The biaxial strain in the (110) plane at which the volume per atom of Al5In2As7 (I-4m2) comes to 23.99 Å³, within 0.07 Å³, is sought. Calculations were performed with PET-MAD-S 1.6 in UPET. No settings other than -3, -1.5, 0, +1.5 and +3 % were considered in the calculations.

A first run is made at 0 %. It gives 24.39 Å³. The next run used -3 %, which gave 23.62 Å³. This setting was chosen on the side indicated by physics, since stretching a crystal usually gives it more volume and the preceding value was too high.

The last two runs, joined by a straight line, place the target at about -1.6 %. At -1.5 %, the nearest setting available, 24.01 Å³ is obtained. The target 23.99 Å³ is thereby reached within the tolerance, and no further runs were made.

All runs described above are listed in the table below, in the order in which they were carried out.

| strain (%) | volume per atom (Å³) |
|---|---|
| 0 | 24.39 |
| -3 | 23.62 |
| -1.5 | 24.01 |